Question: at which share of B replaced by Ga does the maximum zone-centre vibration frequency of BN (zinc blende) reach 1110.6 cm⁻¹, within 20.0 cm⁻¹? Calculations with PET-OMAD-S in UPET answer it. Only the settings 0, 25, 50, 75 and 100 % are available for runs.

A first run at 75 % yields 726.3 cm⁻¹. This is too low, and one run does not show which way to go. A second run at 100 % gives 656.2 cm⁻¹. That step went the wrong way. At 50 %, on the other side, the result is 922.6 cm⁻¹. A linear estimate from the last two runs gives about 15 %. The next run uses the nearest setting, 25 %, and gives 1030.8 cm⁻¹. The last two runs give a linear estimate of about 7 %. At 0 %, the nearest available setting, the result is 1119.8 cm⁻¹. The target 1110.6 cm⁻¹ is met within the tolerance, and the search ends.

The table lists every run, in order of execution.

```
share replaced (%)  max. vibration at Γ (cm⁻¹)
75                                       726.3
100                                      656.2
50                                       922.6
25                                      1030.8
0                                       1119.8
```